## Target lattice parameter a of Sn2TeSe2S (P3m1): search over pressure

The lattice parameter a of Sn2TeSe2S (P3m1) is to reach 3.775 Å, within 0.007 Å, by choice of the pressure. Runs use PBE+D3(BJ) in the unnamed code. The available settings are limited to 0, 2, 4 and 6 GPa.

A first run at 0 GPa yields 3.824 Å. The value so far is too high. Since pressure usually shortens the lattice parameters, the next run uses 4 GPa, which gives 3.725 Å. Taking the last two runs as a straight line, the target falls at about 2.0 GPa. The closest setting available, 2 GPa, yields 3.772 Å. The result is within the tolerance, and the search stops.

The runs, in the order in which they were carried out, are as follows.

```
pressure (GPa)	a (Å)
0	3.824
4	3.725
2	3.772
```